To find the biaxial strain in the (0001) plane at which Bi5AsTe3Se3 (P3m1) has a density of 7.94 g/cm³ (within 0.01 g/cm³), I ran SevenNet-0+D3(BJ) calculations in SevenNet. The set of possible settings is fixed: 0, +1, +2 and +3 %.

The first run is at 0 % and gives 8.00 g/cm³.
So far the value is too high. The next setting follows from the fact that stretching a crystal usually lowers its density, which points to +2 %. Its result is 7.90 g/cm³.
The straight line through the two most recent points crosses the target at about +1.2 %. Running at +1 %, the nearest option, gives 7.95 g/cm³.
That result is within the tolerance of the target, which ends the search.